Screening crystals of space group C2/c that contain oxygen for a target band gap

The 11 crystals of space group C2/c that contain oxygen are searched for a band gap of 3.34 eV, within 0.10 eV, by calculating one candidate at a time with LAK in VASP. All calculations use structures relaxed earlier with PBEsol.

Known mean atomic mass of the candidates:

```
candidate,mean atomic mass (u)
Zn2Te3O8,49
KSbO2,48
ScTaO4,48
Ba2TeO5,60
CsSbO2,72
LiAuO2,59
Pb2TeO5,78
Sr2TeO5,48
Sn2TeO5,56
MgSiO3,20
LiNbO3,30
```

Among crystals of space group C2/c that contain oxygen, those with a higher mean atomic mass have mostly had a smaller band gap in earlier results, and the choice of candidates follows this.

First candidate: Pb2TeO5, giving 2.82 eV. The result is too low, so CsSbO2 follows, with a lower mean atomic mass of 72 u. It yields 2.82 eV. To bring the value up, Ba2TeO5 with a lower mean atomic mass (60 u) is calculated next: 3.33 eV. With the result inside the tolerance of the target, this crystal is the one sought. The search took three runs.